The aim is to find the biaxial strain in the (001) plane at which the volume per atom of Be5Al4Fe2 (C2/m) reaches 11.629 Å³, within 0.040 Å³. Calculations with PBE in VASP are used. Runs can be made at -1.2, 0, +1.2 and +2.4 % and at no other settings.

We start at 0 % and obtain 11.322 Å³.

The result so far is too low. The search continues on the side indicated by the fact that stretching a crystal usually gives it more volume, with +2.4 % giving 11.747 Å³.

By linear estimate from the last two runs, the target lies at about +1.7 %. The run at +1.2 %, the nearest setting available, gives 11.534 Å³.

None of the available settings meets the target. The results for +1.2 % and +2.4 %, which are neighbours, enclose 11.629 Å³ but both lie outside the tolerance. Of the two, +1.2 % is closer, with 11.534 Å³. Linear interpolation gives an estimate of about +1.7 %.